The question for SiGeSn (C2/m) is at which biaxial strain in the (001) plane its volume per atom reaches 25.63 Å³, within 0.02 Å³. We answer it with GFN1-xTB calculations in tblite. The setup allows runs at -0.5, 0, +0.5 and +1 % only, and nothing in between.

The search begins at 0 %, with a result of 25.73 Å³.
Our current value was too high. Physics helps here: stretching a crystal usually gives it more volume. That fixes the side of the next setting, -0.5 %, and the run there gave 25.62 Å³.
The value is within the tolerance, and we stopped the search at this point, after two runs in total.
For exactly 25.63 Å³, interpolation between the runs gives a setting of about -0.455 %.